## Screening of crystals of space group P6_3/mmc that contain carbon by transverse speed of sound

Sought: a crystal among 11 crystals of space group P6_3/mmc that contain carbon whose transverse speed of sound is 11.1 km/s, within 0.1 km/s. The transverse speed of sound is obtained with MACE-MPA-0 in MACE 0.3.16, for one candidate at a time. The following table lists the candidates together with their mean nearest-neighbour distance, taken from earlier calculations.

```
candidate  mean nearest-neighbour distance (Å)
Zr2SeC                                  2.4615
Ta3RuC2                                 2.2845
HfTa3C2                                 2.3436
C                                       1.5499
Ti4Al3C6                                2.0705
Ti2RuC                                  2.2542
Hf2AlC                                  2.4470
Ta3CrC2                                 2.2903
Nb4Al3C6                                2.1075
Ta4Al3C6                                2.0932
Zr2RuC                                  2.4329
```

Among crystals of space group P6_3/mmc that contain carbon, a larger mean nearest-neighbour distance has mostly been found together with a lower transverse speed of sound in earlier results, and the selection was guided accordingly. The calculation for the first candidate, Ta4Al3C6, yields 3.8 km/s. The last value lies below the target. Moving to a smaller mean nearest-neighbour distance, C (1.5499 Å) is calculated, and 11.1 km/s is obtained. C gives 11.1 km/s and thus meets the target of 11.1 km/s, after two runs in total.